This search looks for a crystal with a change in volume per atom of -4.9 %, within 0.2 %, among 12 nitrogen-doped crystals. Each candidate in turn gets a GFN1-xTB calculation in tblite. Earlier calculations give the distance to the site's neighbours of each candidate, as listed below.

| candidate | crystal structure | defect | mean distance to neighbours (Å) |
|---|---|---|---|
| Ti2O | CdI2 type | N-doped, cell of 27 atoms | 2.127 |
| Si3Ge2C | P3m1 | N-doped, +2.25% biaxial strain in the (0001) plane, cell of 24 atoms | 1.693 |
| SiGe | Imm2 | N-doped, −1% biaxial strain in the (001) plane, cell of 32 atoms | 2.247 |
| Al2Ga2As3P | P-4m2 | N-doped, cell of 32 atoms | 2.058 |
| SiC | I-4m2 | N-doped, +1% biaxial strain in the (001) plane, cell of 54 atoms | 1.925 |
| VC | rock salt | N-doped, cell of 32 atoms | 2.058 |
| TaW2MoS8 | P-6m2 | N-doped, cell of 36 atoms | 1.995 |
| Ti2C | I4_1/amd | N-doped, cell of 24 atoms | 2.113 |
| Si4GeC5 | Cm | N-doped, cell of 30 atoms | 1.930 |
| TiRu3O8 | Cmmm | N-doped, cell of 24 atoms | 1.867 |
| C | R-3m | N-doped, −0.75% biaxial strain in the (0001) plane, cell of 32 atoms | 1.394 |
| AlGa7As8 | Pm | N-doped, cell of 32 atoms | 2.172 |

The search draws on earlier results for nitrogen-doped crystals, which show that a larger distance to the site's neighbours mostly comes with a smaller change in volume per atom.

For the first candidate, N-doped TiRu3O8, the calculation yields a change in volume per atom of 0.4 %. Since the value is too high, the next choice is N-doped SiGe, with a larger distance to the site's neighbours of 2.247 Å. The calculation returns -4.9 %. That identifies the crystal in question, which ends the search after two runs.